## Tuning the band gap of AgBiP2Se6 (single layer) by biaxial strain in its plane

Calculations with GLLB-SC in GPAW 26.7.0 were used to determine at which biaxial strain in its plane the band gap of AgBiP2Se6 (single layer) came to 2.736 eV, within 0.008 eV. Relaxation of the crystal structures had been carried out beforehand with PBE. Runs were possible at -3, -1.5, 0, +1.5 and +3 % and at no intermediate or further settings.

The search began at -1.5 %, which gave 2.776 eV.

The value lay above the target, but one run did not indicate the direction of change. A second run at 0 % gave 2.733 eV.

The result lay within the tolerance of the target, so the search for 2.736 eV was complete after two runs.